One candidate at a time, PBE calculations in GPAW give the volume per atom of 14 crystals with the Heusler structure, until one reaches 19.5 Å³ within 0.6 Å³.

The mean atomic mass of each candidate is already known and listed below.

| candidate | mean atomic mass (u) |
|---|---|
| Ag2AuSn | 132.85 |
| BePt2Si | 106.81 |
| TaAl2Ni | 73.40 |
| CuAgPd2 | 96.06 |
| Li2LuIn | 75.92 |
| MnPd2Sb | 97.38 |
| MgAlAg2 | 66.76 |
| Li2MnSn | 46.88 |
| InSn2Sb | 118.50 |
| AgAuPb2 | 179.81 |
| KTl2Bi | 164.21 |
| CaInAu2 | 137.21 |
| InCo2Ge | 76.33 |
| Mn2WSn | 103.11 |

Earlier results for crystals with the Heusler structure show that those with a higher mean atomic mass mostly have a larger volume per atom. This guides the choice among the candidates.

First comes InCo2Ge, whose volume per atom is 13.9 Å³.

The result is below the target. We turn to BePt2Si, whose mean atomic mass is higher at 106.81 u, and obtain 13.1 Å³.

For BePt2Si the value went the wrong way, although the rule of thumb suggested otherwise. The mean atomic mass alone does not decide the outcome. To raise the result, we choose CaInAu2, whose mean atomic mass of 137.21 u is higher. The calculation gives 22.0 Å³.

Based on a straight line through the last two values, the target lies at a mean atomic mass of approximately 128.67 u. The closest candidate not yet calculated is Ag2AuSn, at 132.85 u, and its result is 19.7 Å³.

With a value this close to the target of 19.5 Å³, this crystal is the answer, found after four runs.